## Searching crystals that contain vanadium for the desired longitudinal speed of sound

The aim here is to find which of 13 crystals that contain vanadium has a longitudinal speed of sound of 5.375 km/s within 0.100 km/s, calculating the longitudinal speed of sound with PBEsol in the unnamed code for one candidate at a time.

Known from earlier work, the mean nearest-neighbour distance of each candidate appears in the table below.

```
candidate	structure	mean nearest-neighbour distance (Å)
V6SnSb	Pm-3	2.475
VAu3	P4/mmm	2.764
NbV2Si6	C222	2.487
HfVMoC2	R3m	2.113
TaV2N3	P-6m2	2.090
VAlO3	cubic perovskite	1.942
VCu2	Immm	2.441
TaV2N3	R32	2.087
HfVMn2	Heusler	2.582
V2AlFe3	P4/mmm	2.426
TaNbVC3	I4mm	2.125
Ta2VN3	P-62m	1.992
V8Au	I4/mmm	2.521
```

Earlier results for crystals that contain vanadium show that those with a larger mean nearest-neighbour distance mostly have a lower longitudinal speed of sound, and this guided the choice of candidates.

For Ta2VN3, the first candidate, the calculated longitudinal speed of sound is 6.986 km/s. Since the result lies above the target, the next candidate has a larger mean nearest-neighbour distance. It is HfVMoC2, at 2.113 Å, and it gives 6.597 km/s. Drawing a straight line through the last two points gives a mean nearest-neighbour distance of roughly 2.493 Å for the target, and the nearest remaining candidate, NbV2Si6 (2.487 Å), yields 8.704 km/s. With NbV2Si6, the value moves away from the target rather than toward it, so the mean nearest-neighbour distance cannot be the whole story. The search therefore continues. Being too high, the result leads to VAu3, a candidate with a larger mean nearest-neighbour distance of 2.764 Å. Its calculation gives 3.700 km/s. A linear estimate based on the last two results suggests a mean nearest-neighbour distance of about 2.671 Å. The nearest remaining candidate is HfVMn2, at 2.582 Å, with a result of 5.323 km/s. This is the crystal that was sought, and the search ends here.